**Screening of crystals of four elements for a target Debye temperature**

From a set of 12 crystals of four elements, a crystal with a Debye temperature of 261.6 K, within 20.0 K, is to be found by successive PBEsol calculations with the unnamed code. Earlier calculations provide the volume per atom of every candidate, and these values are collected below.

```
candidate     structure  volume per atom (Å³)
Cs3RbPb4Br12         Pm                  36.2
Ba2Ti3PbO9        P-3m1                  12.4
Y3Sc2AlN6          C2/m                  12.4
BaInIO2            Cmcm                  25.2
Li2NbSbO6           R-3                  10.5
AlIn5Sb3As3        P3m1                  30.4
Al5CuWMo         P4/mmm                  14.4
Al4SeC2S            I-4                  15.8
Hf2TaC2N           P3m1                  11.6
MnAlFeAu          F-43m                  13.5
AlGa3InSb5          R3m                  29.9
HfTiPb2N4            Cm                  16.6
```

Candidates are selected on the basis that, for crystals of four elements, earlier results mostly link a larger volume per atom with a lower Debye temperature. The search begins with Cs3RbPb4Br12, for which a Debye temperature of 118.1 K is calculated. As the result is too low, AlGa3InSb5 is calculated next, its volume per atom of 29.9 Å³ being smaller. It yields 238.9 K. Since this result is too low, a crystal with a smaller volume per atom is selected next: BaInIO2, with 25.2 Å³, which gives 199.0 K. Contrary to expectation, the result for BaInIO2 departs further from the target. The volume per atom thus provides only a partial guide, and the search goes on. A smaller volume per atom is sought next because the value is too low, and HfTiPb2N4, with a volume per atom of 16.6 Å³, gives 264.5 K. This crystal is therefore the one sought, and the search was ended after four runs.